At which biaxial strain in the (110) plane does the density of MgAg6Cl8 (Fm-3m) come to 4.999 g/cm³, within 0.004 g/cm³? I tried to answer this with PBEsol calculations in Quantum ESPRESSO 7.5. The settings available to me were limited to -1.6, -0.8, 0, +0.8 and +1.6 %.

My first run, at 0 %, gives 4.960 g/cm³. So far the value was too low. It is well established that stretching a crystal usually lowers its density, so the next setting to try was -0.8 %, and it gave 4.983 g/cm³.

The linear estimate from the last two runs is about -1.36 %. The nearest setting I can use is -1.6 %, which gives 5.001 g/cm³. That result lies within the tolerance, so three runs were all it took.